The aim is to find the pressure at which BaSnO3 (cubic perovskite) has a volume per atom of 14.03 Å³, to within 0.07 Å³. Calculations were performed with PBEsol using Quantum ESPRESSO. The search is restricted to the computed settings, namely 0, 5, 10 and 20 GPa.

The first run, at 5 GPa, gives 13.65 Å³. As pressure lowers the volume per atom, and the value obtained so far was too low, the search continued with 0 GPa. The result was 14.07 Å³. The search therefore ends, having required two runs in total.